The task is to find, among 15 crystals that contain magnesium, one whose effective hole mass is 0.354 mₑ to within 0.040 mₑ. Each candidate is calculated separately with HSE06 in the unnamed plane-wave code. From earlier calculations we know the band gap of each candidate. These values are collected below.

```json
[
  {"candidate": "MgWN2", "structure": "P6_3/mmc", "band gap (eV)": 1.6},
  {"candidate": "Mg2Cd2Te3S", "structure": "Cm", "band gap (eV)": 2.0},
  {"candidate": "MgZrN2", "structure": "P3m1", "band gap (eV)": 3.3},
  {"candidate": "Mg3ZnC4N8", "structure": "R-3m", "band gap (eV)": 3.9},
  {"candidate": "MgSiAs2", "structure": "I-42d", "band gap (eV)": 1.8},
  {"candidate": "MgCdS2", "structure": "P3m1", "band gap (eV)": 3.0},
  {"candidate": "Ca2MgHg3O6", "structure": "C2/m", "band gap (eV)": 3.7},
  {"candidate": "Mg2GeSnS6", "structure": "R3", "band gap (eV)": 2.1},
  {"candidate": "MgNb2O6", "structure": "C2/m", "band gap (eV)": 5.6},
  {"candidate": "Mg3CdSe4", "structure": "P-43m", "band gap (eV)": 3.0},
  {"candidate": "MgS", "structure": "wurtzite", "band gap (eV)": 4.5},
  {"candidate": "MgGaInS4", "structure": "R3m", "band gap (eV)": 1.7},
  {"candidate": "MgCu2SiSe2S2", "structure": "Fmm2", "band gap (eV)": 2.4},
  {"candidate": "MgGaInSe4", "structure": "R3m", "band gap (eV)": 0.5},
  {"candidate": "MgHgTe2", "structure": "I-42d", "band gap (eV)": 1.6}
]
```

The choice is guided by earlier results for crystals that contain magnesium, in which a larger band gap mostly comes with a larger effective hole mass.

We begin with Mg3ZnC4N8. Its effective hole mass comes out as 0.902 mₑ. This is too high, so the next candidate should have a smaller band gap: MgCu2SiSe2S2, with 2.4 eV. It gives 0.559 mₑ. Too high. A smaller band gap should help, so the next candidate is MgSiAs2, with a band gap of 1.8 eV. It gives 0.257 mₑ. A straight line through the last two results puts the target at a band gap of about 2.0 eV. Among the remaining candidates, Mg2Cd2Te3S comes nearest, with 2.0 eV, and gives 0.382 mₑ. Its value matches the target of 0.354 mₑ within the tolerance, and the search stops after four runs.